The aim is to find the pressure at which the minimum direct gap of PbTiO3 (P4mm) comes to 3.05 eV, within 0.04 eV. Calculations with HSE06 in VASP are used for this. Before these calculations, the structures were relaxed with PBEsol, which is not the method used here. Only the settings 0, 4, 8 and 12 GPa are available for runs.

The initial run at 0 GPa gives a value of 3.52 eV. The first value, obtained at the extreme setting, exceeds the target. Only one side is left open, and the next run, with 8 GPa, gives 2.88 eV. From a straight line through the last two points, about 5.9 GPa is expected to meet the target. The nearest setting is 4 GPa, and it gives 3.06 eV. The target is 3.05 eV, and this result falls within the tolerance. The search ends after three runs.